**Finding the biaxial strain in the (001) plane that gives SiO2 (rutile) a chosen band gap**

I want to find the biaxial strain in the (001) plane at which SiO2 (rutile) has a band gap of 4.75 eV, within 0.03 eV. For this I use PBE+D3(BJ) in the unnamed plane-wave code. The geometries used here come from an earlier relaxation with PBE, which is a different method. Runs are possible at -2, -1, 0, +1 and +2 %, and at no other settings.

At 0 % I obtain 5.03 eV.

That is too high, and a single run does not tell me which way to go, so I try +2 % next. This gives 4.76 eV. The result lies within the tolerance of the target, so I am done after two runs.